The lattice parameter c of Sn4Se3S5 (R3m) as a function of share of Se replaced by Te

We want to find the share of Se replaced by Te at which Sn4Se3S5 (R3m) has a lattice parameter c of 19.59 Å, to within 0.04 Å. The calculations use PBE in GPAW 26.7.0. Calculations can be done at 0, 33.3, 66.7 and 100 % and at no other settings.

At 66.7 %, the first result is 19.47 Å. This lies below the target. To see which way the value moves, we run at 0 % as well and get 18.72 Å. That step went the wrong way, so we try 100 %, on the other side. It gives 19.60 Å. That is within the tolerance, so the search ends here after three runs.